The question is which of 12 crystals that contain silicon has an effective electron mass of 0.388 mₑ, within 0.005 mₑ. We calculate the effective electron mass for one candidate at a time, with TPSS in VASP 6.6.1. The calculations used structures that had first been relaxed with PBEsol.

The table below lists the band gap of each candidate, known from earlier calculations.

```
candidate,structure,band gap (eV)
Si4GeSnN8,Pm,2.8
Si6Ge,R3m,0.6
HfSi2SnO8,Pm,2.5
Si2GeSnO8,Pm,2.5
Si2SnPbO8,Pm,1.0
Zn2SiO4,I-42d,2.9
MgZnSi2N4,Pc,3.5
Si3Sn2C5,R3m,0.6
MgSiO3,C2/m,4.7
Si2Ge3SnN8,Pm,2.2
Ga2Si2O7,C2/c,4.2
Si2SnN4,P2_1/m,2.3
```

The choice is guided by earlier results for crystals that contain silicon. In those, crystals with a larger band gap mostly show a larger effective electron mass.

The first calculation, for Zn2SiO4, gives 0.331 mₑ. That is too low, so a crystal with a larger band gap is next: Ga2Si2O7, with a band gap of 4.2 eV. It gives 0.389 mₑ. That meets the target of 0.388 mₑ, so the search stops with this crystal.